We want to find the share of O replaced by S at which PbO (Pbcm) has a formation energy of -1.28 eV/atom, give or take 0.03 eV/atom. The runs use r2SCAN+rVV10 in the unnamed code. Only the following settings are available for runs: 0, 25, 50 and 100 %.

Running at 100 % first, we obtain -0.74 eV/atom. With the first run at the end of the range already too high, every remaining candidate lies on one side. The workflow picks 25 % and obtains -0.98 eV/atom. We keep going the same way, now to 0 %, since the last step did not reach the target. The result is -1.27 eV/atom. The result falls within the tolerance, which completes the search.